### Finding a crystal of the right Young's modulus among crystals with the rock-salt structure

We search 11 crystals with the rock-salt structure for a Young's modulus of 119 GPa, within 20 GPa, calculating one candidate at a time with AM05 in VASP. For reference, the table lists the mean nearest-neighbour distance of each candidate, taken from earlier calculations.

<table>
<tr><th>candidate</th><th>mean nearest-neighbour distance (Å)</th></tr>
<tr><td>TiC</td><td>2.1460</td></tr>
<tr><td>ScN</td><td>2.2363</td></tr>
<tr><td>TiN</td><td>2.1033</td></tr>
<tr><td>InN</td><td>2.3233</td></tr>
<tr><td>SrS</td><td>3.0017</td></tr>
<tr><td>TiP</td><td>2.4613</td></tr>
<tr><td>SnS</td><td>2.8729</td></tr>
<tr><td>NaBr</td><td>2.9997</td></tr>
<tr><td>SnTe</td><td>3.1498</td></tr>
<tr><td>SnSe</td><td>2.9762</td></tr>
<tr><td>PbS</td><td>2.9609</td></tr>
</table>

To decide which candidate to try, we rely on earlier results for crystals with the rock-salt structure, in which those with a larger mean nearest-neighbour distance mostly have a lower Young's modulus.

We start with PbS and obtain a Young's modulus of 84 GPa. As this falls short, the next choice is SnS, whose mean nearest-neighbour distance of 2.8729 Å is smaller, and its result is 85 GPa. Since the result is below the target, we turn to a crystal with a smaller mean nearest-neighbour distance, namely TiP (2.4613 Å). It gives 222 GPa. After three runs, the search stops without finding the crystal it was meant to find. The rule behind the search and the values obtained so far place the wanted mean nearest-neighbour distance between 2.4613 Å and 2.8729 Å, but no remaining candidate has a mean nearest-neighbour distance in that range. Of the crystals computed, SnS came closest, with 85 GPa.